Matching a target minimum direct gap among crystals that contain sodium

Among 10 crystals that contain sodium, one with a minimum direct gap of 1.7 eV, within 0.1 eV, was sought. Candidates were calculated one after another with HSE06@PBE, using GPAW 26.7.0. The geometries used here came from an earlier relaxation with PBEsol. The mean atomic mass was already known for each candidate and is listed below.

```
candidate  structure  mean atomic mass (u)
NaLiS2          P3m1                    24
Na3ZnCl5      I4/mcm                    35
KNaZrN2        P-4m2                    36
Na2Cd3Te4      P-43m                    99
Na2ZnPbO4     C222_1                    48
NaLiP2Se4         Cm                    51
NaReO4        I4_1/a                    46
Na2YSe2F        Cmmm                    52
NaNO2           Imm2                    17
NaH        rock salt                    12
```

Earlier results for crystals that contain sodium showed that those with a higher mean atomic mass mostly had a smaller minimum direct gap, and this guided the choice of candidates.

Na2YSe2F was calculated first. Its minimum direct gap was 2.5 eV. Too high. The search moved to a higher mean atomic mass and chose Na2Cd3Te4, at 99 u, which gave 1.7 eV. With this result the crystal sought was found, and no further candidates were calculated.